## Finding the biaxial strain in the (001) plane at which BaO (rock salt) reaches a target in-plane stress

This search varies the biaxial strain in the (001) plane for BaO (rock salt) until its in-plane stress comes within 0.400 GPa of 3.311 GPa. Each run uses optB88-vdW in CP2K. Runs are possible only at -2.4, -1.2, +1.2 and +2.4 %.

A run at -2.4 % opens the search with -4.356 GPa. The current result is too low. It is known that more stretching needs more tensile stress. This points to +1.2 %, which gives 1.700 GPa. A linear estimate places the target at about +2.2 %. Since +2.4 % is the nearest available setting, the next run uses it and gives 3.138 GPa. That is within the tolerance. The search ends after three runs.

Here are the runs, listed in the order in which they were carried out.

```
strain (%)  in-plane stress (GPa)
-2.4                       -4.356
1.2                         1.700
2.4                         3.138
```